A hunt through crystals that contain ruthenium for a target density of states near the Fermi level

Here the goal is a density of states near the Fermi level of 0.46 states/eV per atom, to within 0.03 states/eV per atom, and the candidates are 9 crystals that contain ruthenium. Using PBE in VASP, we calculate them one at a time.

Here is the known mean atomic mass for each candidate:

```json
[
  {"candidate": "MnRu2Ge", "structure": "Heusler", "mean atomic mass (u)": 82.4},
  {"candidate": "ZrRuSi2", "structure": "P4/mmm", "mean atomic mass (u)": 62.1},
  {"candidate": "SrRu2PbO6", "structure": "Fm-3m", "mean atomic mass (u)": 59.3},
  {"candidate": "NiRhRu2", "structure": "P3m1", "mean atomic mass (u)": 90.9},
  {"candidate": "Co3Ni2Ru", "structure": "P3m1", "mean atomic mass (u)": 65.9},
  {"candidate": "ZrRuPb2O6", "structure": "I4/m", "mean atomic mass (u)": 70.3},
  {"candidate": "Fe2RuBiO6", "structure": "R3", "mean atomic mass (u)": 51.8},
  {"candidate": "AlInCoRu", "structure": "P4mm", "mean atomic mass (u)": 75.5},
  {"candidate": "Fe2Ru", "structure": "Fmmm", "mean atomic mass (u)": 70.9}
]
```

Among crystals that contain ruthenium, a higher mean atomic mass has mostly gone together with a higher density of states near the Fermi level in earlier results. That helps decide which candidate to try.

Our first calculation, for NiRhRu2, gives 1.27 states/eV per atom. The result is above the target, so we turn to a crystal with a lower mean atomic mass, namely ZrRuSi2 (62.1 u), which gives 0.55 states/eV per atom. The linear estimate from the last two results is a mean atomic mass of about 58.5 u. That makes SrRu2PbO6, with 59.3 u, the nearest remaining match, and it gives 0.47 states/eV per atom. With this result, the search is over: this is the crystal we wanted, found after three runs.